**ZnCoPdPt (Pmm2): solving for the biaxial strain in the (100) plane at a wanted in-plane stress**

Calculations with SevenNet-l3i5 in SevenNet were used to find the biaxial strain in the (100) plane at which the in-plane stress of ZnCoPdPt (Pmm2) is −4.6 GPa, within 0.4 GPa. There are no runs outside -2, -1, +1 and +2 %, so intermediate settings cannot be checked.

I began at +1 % and got 2.2 GPa. The last value is too high, and more stretching needs more tensile stress. The next setting is therefore −2 %, with a result of −4.6 GPa. That is close enough to −4.6 GPa to be within the tolerance, so no further runs are needed.